I have 13 crystals of space group R-3m to choose from and want one with a maximum zone-centre phonon frequency without LO shift of 591.46 cm⁻¹, within 20.00 cm⁻¹. The maximum zone-centre phonon frequency without LO shift is calculated with r2SCAN in the unnamed plane-wave code, candidate by candidate. The table shows the mean nearest-neighbour distance of the candidates, taken from earlier calculations.

```json
[
  {"candidate": "Sr3Ta2O8", "mean nearest-neighbour distance (Å)": 1.9873},
  {"candidate": "NaLuO2", "mean nearest-neighbour distance (Å)": 2.2993},
  {"candidate": "NaLuS2", "mean nearest-neighbour distance (Å)": 2.7390},
  {"candidate": "BaHgSe2", "mean nearest-neighbour distance (Å)": 2.6448},
  {"candidate": "CuPdO2", "mean nearest-neighbour distance (Å)": 1.9594},
  {"candidate": "SrSi2", "mean nearest-neighbour distance (Å)": 2.7179},
  {"candidate": "NaLuSe2", "mean nearest-neighbour distance (Å)": 2.8623},
  {"candidate": "K4BrCl3", "mean nearest-neighbour distance (Å)": 3.1728},
  {"candidate": "HfTiC2", "mean nearest-neighbour distance (Å)": 2.2292},
  {"candidate": "BaHgS2", "mean nearest-neighbour distance (Å)": 2.5237},
  {"candidate": "ScTaC2", "mean nearest-neighbour distance (Å)": 2.2462},
  {"candidate": "Y2C", "mean nearest-neighbour distance (Å)": 2.4859},
  {"candidate": "Ca2AuBrO2", "mean nearest-neighbour distance (Å)": 2.2780}
]
```

Among crystals of space group R-3m, a larger mean nearest-neighbour distance mostly goes with a lower maximum zone-centre phonon frequency without LO shift, as earlier results show. This tells me which candidate to try. I begin the search with BaHgSe2 and obtain a maximum zone-centre phonon frequency without LO shift of 255.16 cm⁻¹. The value falls short of the target, so I move to HfTiC2, whose mean nearest-neighbour distance of 2.2292 Å is smaller. The calculation gives 716.25 cm⁻¹. From the last two results, a straight line suggests a mean nearest-neighbour distance near 2.3417 Å. I take NaLuO2, the nearest of those left at 2.2993 Å, and obtain 509.55 cm⁻¹. Too low, so the next candidate should have a smaller mean nearest-neighbour distance. I pick ScTaC2, with 2.2462 Å, which gives 725.20 cm⁻¹. Since the value is too high, I choose a crystal with a larger mean nearest-neighbour distance, namely Ca2AuBrO2 at 2.2780 Å. Its result is 603.13 cm⁻¹. With this crystal I have found the one with 591.46 cm⁻¹, after five runs in all.